The aim here is a mean nearest-neighbour distance of 2.3033 Å for ZrN (rock salt), to within 0.0030 Å, by adjusting the share of N replaced by C. Each trial is a calculation with PBEsol in the unnamed code. It helps to keep in mind that the calculations cover just 0, 25, 50, 75 and 100 %, and nothing beyond these settings.

Starting at 25 %, the calculation returns 2.2907 Å. Since the result lies below the target and one run says nothing about the trend, a second run follows at 50 %. The result is 2.3033 Å. With this, the target of 2.3033 Å is met within the tolerance, and no further runs are needed.